We search for the pressure that sets the density of Ru (hcp) to 12.903 g/cm³ within 0.030 g/cm³. Each run uses PBEsol in VASP. Calculations are available only at 0, 4, 8, 12 and 16 GPa.

The first run, at 0 GPa, gives 12.607 g/cm³. The result to date is too low. The next step follows from the fact that pressure raises the density. Setting 4 GPa gives 12.748 g/cm³. Fitting a straight line to the last two points gives roughly 8.4 GPa. The nearest setting we can use is 8 GPa. It returns 12.884 g/cm³. This agrees with the target within the tolerance, and the search ends.